The question addressed is which of 8 films with (110) faces reaches an electron affinity of 1.476 eV, within 0.030 eV. The electron affinity is obtained candidate by candidate from PBE+D3 calculations in SIESTA.

The candidates and their band gap, as known from earlier calculations, are given in the table below.

```
candidate      crystal structure                    film  band gap (eV)
Zn5Se3O2(110)                  –  10 Å, O at the surface          0.553
CdO(110)             zinc blende                  14.6 Å          0.415
H4BrN(110)                 P-43m                   8.4 Å          3.963
InSb(110)            zinc blende                   7.0 Å          0.357
ZnSe(110)            zinc blende                  15.9 Å          1.748
AlN(110)             zinc blende                   4.6 Å          1.637
CdS(110)             zinc blende                   8.2 Å          1.860
Zn5Se3S2(110)                  –  10 Å, S at the surface          1.945
```

Earlier results for films with (110) faces show that those with a larger band gap mostly have a smaller electron affinity. This guides the choice of candidates.

Starting with Zn5Se3O2(110), one obtains an electron affinity of 4.455 eV.

Since the result is too high, the search moves to a larger band gap. The candidate H4BrN(110), whose band gap is 3.963 eV, gives 1.471 eV.

H4BrN(110) meets the target with 1.471 eV, after two runs.